### Search among crystals of the ReO3 type for a wanted elastic constant C12

Among 8 crystals of the ReO3 type, we looked for a crystal with an elastic constant C12 of 52.4 GPa, within 2.0 GPa. Each candidate was calculated separately with r2SCAN in the unnamed plane-wave code.

Before the search began, we collected the mean nearest-neighbour distance of each candidate from earlier calculations, as shown in the table.

```
candidate  mean nearest-neighbour distance (Å)
ReO3                                     1.873
Na3P                                     2.743
TcO3                                     1.866
OsO3                                     1.865
WO3                                      1.898
MoO3                                     1.895
Cu3N                                     1.893
Ag3P                                     2.387
```

Earlier results for crystals of the ReO3 type showed that those with a larger mean nearest-neighbour distance mostly had a lower elastic constant C12, and this guided the choice of candidates.

The calculation for the first candidate, Cu3N, gave 59.9 GPa. Since the value was too high, the next candidate had a larger mean nearest-neighbour distance. This was WO3, with a mean nearest-neighbour distance of 1.898 Å, and it gave 50.2 GPa. Because the last result was too low, MoO3, with a smaller mean nearest-neighbour distance of 1.895 Å, was calculated next and gave 51.9 GPa. This was the crystal in question, found after three runs.